At which biaxial strain in its plane does the band gap of WSe2 (single layer) reach 1.620 eV, within 0.010 eV? Answered by PBE calculations in FLEUR. Choice of setting is restricted to -1, 0, +1 and +2 %.

First run at 0 %: 1.563 eV. Below target, direction unknown. Second run at +1 %: 1.444 eV. The step went the wrong way, so next is -1 % on the other side: 1.619 eV. This is within tolerance, and the search ends after three runs.